There are 11 crystals that contain palladium to choose from. We want a maximum zone-centre phonon frequency without LO shift of 191.4 cm⁻¹, with a tolerance of 4.0 cm⁻¹. LAMMPS computes one candidate at a time with EAM. The volume per atom of every candidate is known from earlier calculations. It is shown below.

| candidate | structure | volume per atom (Å³) |
|---|---|---|
| FeCo2Pd4 | R-3m | 13.467 |
| Fe3NiPdPt | P3m1 | 12.114 |
| AgPd | WC type | 15.774 |
| Fe9NiPdPt | Amm2 | 12.057 |
| Au3Pd2 | C2/m | 16.066 |
| FeCoPd | Imm2 | 12.664 |
| Ni2PdPt | R3m | 12.989 |
| CoPd | WC type | 13.188 |
| Fe7PdPt8 | Cmmm | 13.087 |
| AgAu3Pd4 | C2/m | 15.797 |
| FeCoPd2 | Cmmm | 13.229 |

Earlier results for crystals that contain palladium show a pattern. Those with a larger volume per atom mostly have a lower maximum zone-centre phonon frequency without LO shift. This guides the choice. The first candidate is CoPd. Its maximum zone-centre phonon frequency without LO shift comes out as 261.6 cm⁻¹. Too high. The next candidate needs a larger volume per atom. We take AgPd, at 15.774 Å³. The result is 188.9 cm⁻¹. This crystal meets the target of 191.4 cm⁻¹. The search stops here.